The question is at which biaxial strain in the (0001) plane the band gap of Li3N (P6/mmm) reaches 1.480 eV, within 0.004 eV. We answer it with r2SCAN+D4 calculations in the unnamed code. The available runs are at -2, -1, 0, +1 and +2 % only.

The first calculation is at +2 %, and it gives 1.451 eV. The first run used a setting at the end of the range. Its result was too low. Only settings on one side remain. The next run uses +1 %. It gives 1.479 eV. This is close enough to 1.480 eV, within the tolerance. The search ends after two runs.